**Tuning the electron affinity of BiIO (single layer) by biaxial strain in its plane**

For BiIO (single layer), we look for the biaxial strain in its plane that gives an electron affinity of 4.956 eV, accepting a deviation of 0.020 eV. The runs are done with VASP 6.6.1 at the r2SCAN level. No settings other than 0, +0.75, +1.5 and +2.25 % can be used for a run.

The first run, at 0 %, gives 4.706 eV. Because the opening run was made at an extreme setting and already gave a value that is too low, the search can only move in one direction. We continue with +0.75 %, which yields 4.830 eV. A straight line through the two latest points gives about +1.51 %. We run the nearest available setting, +1.5 %, and get 4.949 eV. Since this value is within the tolerance, we stop here, after three runs.

For reference, all runs are collected in the following table in the order they were carried out.

| strain (%) | electron affinity (eV) |
|---|---|
| 0 | 4.706 |
| 0.75 | 4.830 |
| 1.5 | 4.949 |